For Li8PbO6 (R-3), the biaxial strain in the (11-20) plane that brings the volume per atom to 9.37 Å³ within 0.02 Å³ was sought through calculations with MACE-MPA-0 in MACE. Runs are restricted to the settings -3, -2, -1 and 0 %.

The first run, at 0 %, gave 9.59 Å³. Because stretching a crystal usually gives it more volume, a value that is too high indicates on which side the next setting should lie. Accordingly, -1 % was tried, with a result of 9.48 Å³.

According to a straight line through the two latest results, the target lies at about -2.0 %. At -2 %, the nearest possible setting, 9.37 Å³ was obtained. The target of 9.37 Å³ was thus met within the tolerance, and no further runs were made.

The calculations described above are collected in the table that follows, in the order in which they were made.

| strain (%) | volume per atom (Å³) |
|---|---|
| 0 | 9.59 |
| -1 | 9.48 |
| -2 | 9.37 |